Finding the biaxial strain in the (0001) plane at which ZnCdTe2 (P3m1) reaches a target in-plane stress

The question here is at which biaxial strain in the (0001) plane the in-plane stress of ZnCdTe2 (P3m1) reaches 1.859 GPa, within 0.200 GPa. Calculations with PBEsol in VASP are used to answer it. Only the settings -3, -1.5, +1.5 and +3 % were available for the runs.

Starting at -3 %, the calculation gives -2.699 GPa. It is known that more stretching needs more tensile stress. With the present value too low, the next run therefore uses -1.5 %, which yields -1.298 GPa. According to a linear estimate from the last two runs, the target lies near +1.9 %. The closest available setting, +1.5 %, gives 1.187 GPa. From a straight line through the last two points, about +2.3 % should reach the target. Running at the nearest setting, +3 %, gives 2.253 GPa. No setting reaches the target. The neighbouring settings +1.5 % and +3 % give results on either side of 1.859 GPa, but neither lies within the tolerance. The closer of the two is +3 %, with 2.253 GPa. A straight line between the two results reaches the target at about +2.4 %.